Matching a required effective electron mass within crystals that contain zinc

Target: effective electron mass of 0.607 mₑ (tolerance 0.020 mₑ). Candidates: 13 crystals that contain zinc. Method: AM05, SIESTA 5.4.2, one candidate per run.

The table lists the band gap of every candidate, taken from earlier calculations.

```
candidate  structure  band gap (eV)
ZnCd2Te3      Cmc2_1          0.951
Mg3ZnSe4       P-43m          2.297
Ca3ZnF8         Cmmm          5.444
MgZnSe2       P6_3mc          1.721
MgZnO2        P4/mmm          1.640
Zn2CdS3         P3m1          1.633
Zn4SiGeO8       P3m1          1.953
ZnIn2O4       spinel          1.255
ZnCdPbSe3       P3m1          1.175
Zn2HgS3         P3m1          0.836
ZnSnO3        I4/mcm          0.358
ZnBeS2           R3m          2.826
ZnCdSn2O6         R3          1.083
```

Trend used for selection, valid for crystals that contain zinc: a larger band gap usually goes with a larger effective electron mass, according to earlier results.

First calculated: ZnCdSn2O6, with an effective electron mass of 0.164 mₑ.

Since the value is below the target, Ca3ZnF8 is chosen for its larger band gap (5.444 eV). Result: 0.620 mₑ.

Search complete: this crystal meets 0.607 mₑ.